This section searches 8 crystals of three elements for a density of 5.136 g/cm³, with a tolerance of 0.300 g/cm³. The density is calculated for each candidate in turn, with PBE in the unnamed code. The table below gives the mean atomic mass of every candidate, which is known in advance.

| candidate | mean atomic mass (u) |
|---|---|
| MgZn3O4 (P-43m) | 36 |
| Hf2TaN4 (C2/m) | 85 |
| Al3Ga2As5 (Imm2) | 60 |
| Rb2AgS2 (I4/mmm) | 69 |
| Sc5SbSe2 (I4/mcm) | 63 |
| LaPt3P (P4/nmm) | 151 |
| Al3B2N (P4/mmm) | 19 |
| LiBH3 (Pm) | 4 |

For crystals of three elements, earlier results suggest that the density is mostly higher where the mean atomic mass is higher. The choice of candidates follows this trend.

For the first candidate, Hf2TaN4, the result is 11.207 g/cm³.

The result is above the target. The next candidate, Al3B2N, has a lower mean atomic mass of 19 u and gives 2.521 g/cm³.

A straight line through the last two results puts the target at a mean atomic mass of about 39 u. Among the crystals left, MgZn3O4 comes nearest, at 36 u, and gives 4.812 g/cm³.

The value falls short of the target. Next is Sc5SbSe2, which has a higher mean atomic mass (63 u), and it gives 5.022 g/cm³.

That matches the target of 5.136 g/cm³, and the search stops with this crystal.